The search concerns LiLaRu2O6 (P4/mmm) and asks which pressure brings its density to 6.18 g/cm³, within 0.04 g/cm³. The answer is obtained from PET-OMat-S calculations in UPET. Calculations are available only at 0, 5, 10 and 20 GPa.

At 0 GPa, the starting point, the calculation gives 6.08 g/cm³. Pressure raises the density, as is known. As the value so far is too low, the search continues with 10 GPa, which produces 6.41 g/cm³. On a linear estimate from the last two points, the target would be met at about 3.0 GPa. A run at 5 GPa, the nearest setting available, gives 6.26 g/cm³. Although 6.18 g/cm³ lies between the results for 0 GPa and 5 GPa, which are adjacent among the available settings, both results lie outside the tolerance. The best available setting is therefore 5 GPa, with 6.26 g/cm³. Linear interpolation between the two gives approximately 2.8 GPa as the point where the target would be met.

A complete list of the runs, in the order in which they were made, is given in the table below.

| pressure (GPa) | density (g/cm³) |
|---|---|
| 0 | 6.08 |
| 10 | 6.41 |
| 5 | 6.26 |